LAK calculations in VASP 6.6.1 locate the pressure that gives Si (diamond) a lattice parameter a of 5.427 Å, within 0.003 Å. We can run calculations only at 0, 1, 2 and 4 GPa.

We start at 4 GPa and obtain 5.393 Å. The current result is too low, and pressure usually shortens the lattice parameters. The search therefore tries 2 GPa next and obtains 5.426 Å. This is close enough to 5.427 Å to meet the tolerance, so no further runs follow.